For Al5Ag3 (P4/mmm), the biaxial strain in the (001) plane giving a volume per atom of 16.948 Å³ within 0.030 Å³ is sought by calculation (r2SCAN, VASP 6.6.1). Only the following settings are open for runs: 0, +1, +2 and +3 %.

The first calculation, at +3 %, yields 17.139 Å³.

Current value: too high. Since stretching a crystal usually gives it more volume, the next setting is +1 %. Result: 16.769 Å³.

The last two runs, joined by a straight line, put the target near +2.0 %. At +2 %, the nearest setting, the result is 16.960 Å³.

That meets the target 16.948 Å³ within tolerance. Search stopped after three runs.